This section determines the strain along [001] under uniaxial stress at which Si4GeSnN8 (Pm) attains a uniaxial stress of 5.08 GPa, within 0.50 GPa, using GFN1-xTB calculations carried out in tblite 0.8.0. Calculations are available at -3, -1.5, +1.5 and +3 % and at no other settings.

The first run, at -3 %, gives -5.42 GPa. With the current result too low, the next step follows from the fact that more stretching needs more tensile stress. That step is -1.5 %, and its value is -2.72 GPa. Drawing a straight line through the two latest points, one expects the target at roughly +2.8 %. At +3 %, the nearest setting available, the calculation gives 5.29 GPa. The target of 5.08 GPa is thereby met within the tolerance, after three runs in all.